Biaxial strain in the (110) plane and the minimum direct gap of BeO (P4_2/mnm)

The runs below seek the biaxial strain in the (110) plane at which BeO (P4_2/mnm) has a minimum direct gap of 7.11 eV, within 0.05 eV. All of them were carried out with PBEsol in GPAW. The crystal structures used here had already been relaxed with r2SCAN before these calculations were run. The settings available for runs are 0, +1.5, +3 and +4.5 %, and each run uses exactly one of them.

Starting at 0 %, the value obtained is 7.21 eV.

The search began at one end of the settings, where the result turned out too high. Only one direction was left open after that, and the following run, at +1.5 %, gave 6.98 eV.

No available setting gives a result within the tolerance of the target. The two neighbouring settings 0 % and +1.5 % bracket 7.11 eV, and the closer of them, 0 %, gives 7.21 eV. A straight line between their results would reach the target at about +0.7 %.